The biaxial strain in the (0001) plane at which the Poisson's ratio of GaBPN (P3m1) comes to 0.2128, within 0.0020, is sought. Calculations were performed with PBEsol in Quantum ESPRESSO 7.5. No settings other than 0, +1.2, +2.4 and +3.6 % were considered in the calculations.

First, a run at +3.6 % is performed, giving 0.1698. A value that was too low was obtained in the first run, which used one of the two extreme settings. The remaining candidates all lay on one side, and +1.2 % was taken next. The result was 0.1986. A straight line through the last two runs reaches the target at about 0.0 %. The nearest available setting is 0 %, which gives 0.2117. This value lies within the tolerance, so the search was concluded after three runs.